### Finding the biaxial strain in the (001) plane at which SnP (I4mm) reaches a wanted density

Using UPET 0.3.1 with PET-MAD-S 1.6, we search for the biaxial strain in the (001) plane at which the density of SnP (I4mm) equals 5.723 g/cm³, allowing 0.010 g/cm³. Runs can be performed at -3, -2, -1 and 0 %, but not at any intermediate setting.

At 0 %, the first result is 5.556 g/cm³. Given that stretching a crystal usually lowers its density, we step from a result that is too low to -1 %. There we find 5.636 g/cm³. Fitting a straight line to the last two runs gives about -2.1 %. Running at -2 %, the nearest setting, yields 5.718 g/cm³. The result falls within the tolerance, and no further runs are needed.